Finding the share of Ir replaced by Fe for a target net spin moment per atom in Ni4Ir5 (I4/mmm)

The question is at which share of Ir replaced by Fe the net spin moment per atom of Ni4Ir5 (I4/mmm) reaches 0.59 μB, within 0.07 μB. Calculations with r2SCAN in VASP 6.6.1 answer it. The available settings are limited to 0, 40, 60, 80 and 100 %.

At 80 %, the first run gives 1.73 μB. The result is above the target. A single run gives no direction. So a second run follows at 40 %, and it gives 1.13 μB. A straight line through the two latest runs suggests about 4 %. The run is made at 0 %, the closest available setting. It gives 0.57 μB. The result lies within the tolerance. The search took three runs in total.